Among 8 films with (110) faces that contain tellurium, we look for one with an ionisation energy of 4.96 eV, to within 0.04 eV. Calculations use HSE06 in the unnamed plane-wave code, one candidate per run.

Earlier calculations give the following values of band gap for the candidates:

| candidate | crystal structure | film | band gap (eV) |
|---|---|---|---|
| In2GeTe(110) | I-42d | 4.5 Å | 1.781 |
| MgHgTe2(110) | I-42d | 6.8 Å | 2.243 |
| MgZnTe2(110) | I-42d | 11.1 Å | 2.942 |
| GeSn4Te5(110) | I4 | 13.9 Å | 1.197 |
| AuSbTe(110) | C2/c | 8.4 Å | 0.973 |
| HgZnTe2(110) | I-42d | 6.7 Å | 1.943 |
| ZnBeTe2(110) | I-42d | 4.1 Å | 3.478 |
| Ga2GeTe(110) | I-42d | 12.6 Å | 1.120 |

The choice is guided by earlier results for films with (110) faces that contain tellurium, where a larger band gap mostly went along with a higher ionisation energy.

1. The calculation for ZnBeTe2(110), our first candidate, gives an ionisation energy of 6.10 eV.
2. The last value is too high. A smaller band gap points to In2GeTe(110), at 1.781 eV, which gives 5.30 eV.
3. Drawing a straight line through the two latest results gives a band gap of about 1.060 eV. We take Ga2GeTe(110), at 1.120 eV the closest of those left, and get 4.94 eV.

This crystal meets the target, and the search ends after three runs.